The goal is a crystal with a surface energy of 0.67 J/m². A deviation of up to 0.04 J/m² is accepted. There are 11 films with (110) faces that contain gold to choose from. We calculate them one by one with PBE in GPAW 26.7.0. Earlier calculations provide the mean nearest-neighbour distance for each candidate, as listed in the table.

| candidate | crystal structure | film | mean nearest-neighbour distance (Å) |
|---|---|---|---|
| CoAuSi2(110) | Pmc2_1 | 9.0 Å | 2.3117 |
| AgAu(110) | P4/mmm | 4.1 Å | 2.8853 |
| AuPt(110) | P4/mmm | 8.0 Å | 2.8083 |
| KNaAu2(110) | P4/mmm | 5.3 Å | 3.0557 |
| ScAuSn(110) | half-Heusler | 4.6 Å | 2.7287 |
| RbKAu2(110) | Heusler | 14.5 Å | 3.5002 |
| AlGaAu(110) | half-Heusler | 4.3 Å | 2.6507 |
| InAu(110) | P4/mmm | 5.3 Å | 2.9767 |
| MnAlAu2(110) | Heusler | 4.5 Å | 2.7391 |
| LuInAu2(110) | Heusler | 7.4 Å | 2.9771 |
| In4Au(110) | Ccce | 8.6 Å | 2.8304 |

The choice follows a trend seen in earlier results for films with (110) faces that contain gold. Those with a larger mean nearest-neighbour distance mostly have a lower surface energy.

First comes KNaAu2(110). Its result is 0.22 J/m². This is too low. So a crystal with a smaller mean nearest-neighbour distance is next: ScAuSn(110), with a mean nearest-neighbour distance of 2.7287 Å. It gives 1.11 J/m². The last two results suggest, on a straight line, a mean nearest-neighbour distance of about 2.8904 Å. So AgAu(110) comes next, with 2.8853 Å. It gives 0.89 J/m². A straight line through the last two results puts the target at a mean nearest-neighbour distance of about 3.0419 Å. Of the crystals left, LuInAu2(110) comes nearest, with 2.9771 Å. It gives 0.88 J/m². No crystal was found. The window for the mean nearest-neighbour distance was 2.9771 Å to 3.0557 Å. This window follows from the data and from the rule behind the search. None of the untried candidates falls inside it. The closest result was 0.88 J/m², for LuInAu2(110).